### Screening crystals of three elements for a chosen minimum direct gap

Which of 10 crystals of three elements has a minimum direct gap of 2.089 eV, within 0.200 eV? I calculated the minimum direct gap with DD-PBE0 in VASP 6.6.1, one candidate at a time. For the structures I relied on a prior relaxation with HSE06.

The table below gives the known mean atomic mass of every candidate.

```
candidate       mean atomic mass (u)
BiFeO3 (R3c)                    62.6
YAsO3 (R3m)                     42.4
TiSnO4 (I-4m2)                  38.4
HfTiO4 (I-4m2)                  48.4
InAsO3 (R3m)                    47.5
NbAlO4 (C2/m)                   30.6
ScAlO3 (R-3c)                   24.0
CaPb2O5 (C2/c)                  66.8
SrSnO3 (Imma)                   50.9
ZrTiO4 (I-4m2)                  33.8
```

For crystals of three elements, earlier results indicate that a higher mean atomic mass mostly goes with a smaller value of minimum direct gap, and I chose the candidates with this in mind.

1. I started with NbAlO4, which gives 6.311 eV.
2. Since the result is too high, the next candidate has a higher mean atomic mass. I chose BiFeO3 (62.6 u), which gives 2.070 eV.

This crystal meets the target of 2.089 eV, and I ended the search here.